We want a crystal with a density of 9.06 g/cm³, to within 0.20 g/cm³, from a list of 12 crystals that contain cobalt. The calculations, with SevenNet-l3i5 in SevenNet, go one candidate at a time.

The following table shows the mean atomic mass of each candidate, a property available before the search begins.

| candidate | mean atomic mass (u) |
|---|---|
| Co3Pt (Cu3Au type) | 93 |
| Ti2Co2MoSi3 (Cmcm) | 49 |
| Zr2CoCu (Pm) | 76 |
| Al6Co2Pt (P4/mmm) | 53 |
| CrCo2Ge (Heusler) | 61 |
| FeCoPd2 (Pmmm) | 82 |
| Ba4Co2P3Cl3 (C2/m) | 72 |
| Al2CoCu (Pmn2_1) | 44 |
| GdFeCoGe2 (I-4m2) | 83 |
| Fe2CoNi (Pmmm) | 57 |
| CoNi2Mo (F-43m) | 68 |
| Co2GeO4 (spinel) | 36 |

For crystals that contain cobalt, earlier results suggest a useful rule: where the mean atomic mass is higher, the density is mostly higher too. This helps decide which candidate to try.

The first candidate is Co3Pt, whose density comes out at 12.67 g/cm³. This is too high, so the next candidate should have a lower mean atomic mass: CoNi2Mo, with 68 u. It gives 9.42 g/cm³. A linear estimate from the two latest results suggests a mean atomic mass of roughly 65 u. Among those not yet tried, CrCo2Ge is nearest, with 61 u. Its result is 8.53 g/cm³. No crystal turns up at the end of this search. What the calculations have shown, combined with the rule used to pick candidates, is that the right mean atomic mass should fall between 61 u and 68 u. None of the candidates still untested has a value in that interval. Among the three runs carried out, CoNi2Mo came nearest, at 9.42 g/cm³.